### Finding the biaxial strain in the (0001) plane that gives Ni4CuAgSn2 (R-3m) a target volume per atom

We search for the biaxial strain in the (0001) plane at which the volume per atom of Ni4CuAgSn2 (R-3m) reaches 14.03 Å³ within 0.03 Å³, computing each run with PBE in VASP. We restrict the calculations to the settings -1.6, -0.8, 0, +0.8 and +1.6 %, since the setup admits no others.

We start at 0 % and obtain 14.17 Å³.

So far the value is too high. We know that stretching a crystal usually gives it more volume. The next run therefore uses -0.8 % and returns 14.03 Å³. That meets the tolerance, so no further run is needed.